# Finding a crystal with a wanted formation energy among crystals that contain magnesium

Target: a formation energy of -2.23 eV/atom, within 0.07 eV/atom, among 11 crystals that contain magnesium. Candidates are computed one by one using rSCAN in GPAW 26.7.0. The table lists the mean nearest-neighbour distance of each candidate, taken from earlier calculations.

| candidate | structure | mean nearest-neighbour distance (Å) |
|---|---|---|
| Mg3AsP | Cmme | 2.6082 |
| Mg2Cu2AsP | P-6m2 | 2.4969 |
| MgZn2S3 | P3m1 | 2.3446 |
| MgZn2Se3 | P3m1 | 2.4659 |
| MgZnO2 | P3m1 | 1.9687 |
| Mg3As2 | Pn-3m | 2.6698 |
| Mg2Pt | antifluorite | 2.7005 |
| MgHgS2 | P3m1 | 2.4852 |
| MgZn2O3 | P3m1 | 1.9656 |
| MgZnS2 | P3m1 | 2.3598 |
| Ba2MgTeO6 | Fm-3m | 2.1381 |

Earlier results show that, for crystals that contain magnesium, the formation energy is mostly higher when the mean nearest-neighbour distance is larger. This guides which candidate comes next. For Mg2Pt, the first candidate, the result is -0.65 eV/atom. Since the value is too high, we pick MgZnO2 with its smaller mean nearest-neighbour distance (1.9687 Å) and obtain -2.26 eV/atom. The target, -2.23 eV/atom, is met within tolerance, so the search ends with this crystal after two runs.